One at a time, 10 crystals that contain lead are calculated with PBEsol in Quantum ESPRESSO 7.5 until one reaches a minimum direct gap of 2.61 eV, within 0.06 eV. For each candidate, the volume per atom from earlier calculations is as follows:

| candidate | volume per atom (Å³) |
|---|---|
| CaZr2PbO6 (Amm2) | 13.75 |
| In2PbO4 (Ama2) | 18.08 |
| Hf2GePbO6 (P4/mmm) | 13.69 |
| Ba3Ta2PbO9 (P-3m1) | 15.65 |
| Cs2GePbO4 (C2) | 23.97 |
| CsNaPb2Br6 (P4/mmm) | 40.19 |
| TiSnPb2S6 (Amm2) | 27.21 |
| ZnPbTeS (R3m) | 29.29 |
| SrHfTiPbO6 (Pmm2) | 13.14 |
| GePb3O5 (I4/mcm) | 15.08 |

The choice draws on earlier results for crystals that contain lead: there, a larger volume per atom usually comes with a smaller minimum direct gap.

1. For CsNaPb2Br6, the first candidate, the minimum direct gap comes out as 1.47 eV.
2. Since the result lies below the target, TiSnPb2S6 comes next, with a smaller volume per atom of 27.21 Å³. Its value is 1.29 eV.
3. The result for TiSnPb2S6 moved away from the target, against the rule of thumb, so the volume per atom is not all that counts. The search goes on. A smaller volume per atom should raise the result, so SrHfTiPbO6 (13.14 Å³) follows and gives 2.90 eV.
4. Drawing a straight line through the two latest points gives a volume per atom near 15.67 Å³, so Ba3Ta2PbO9 (15.65 Å³) is next. It gives 2.65 eV.

This is the crystal the search was looking for.